**Electron affinity of Ge2N2O (Cmc2_1) as a function of thickness of a film with (110) faces**

We asked at which thickness of a film with (110) faces the electron affinity of Ge2N2O (Cmc2_1) reaches 4.28 eV, to within 0.01 eV, and answered this with HSE06@PBE calculations in GPAW 26.7.0. The geometries entering these calculations come from a prior relaxation with PBEsol. Only the settings 4.9, 9.8, 14.8 and 19.7 Å are accessible in these calculations.

Starting at 19.7 Å, we obtain 4.10 eV. Because the first run was made at an extreme setting and its value came out too low, the search can move in one direction only. With 9.8 Å, the result is 4.17 eV.

The value approached the target without reaching it, so the next run is further along, at 4.9 Å. This yields 4.28 eV. This value is close enough to the target of 4.28 eV, and no further runs are needed.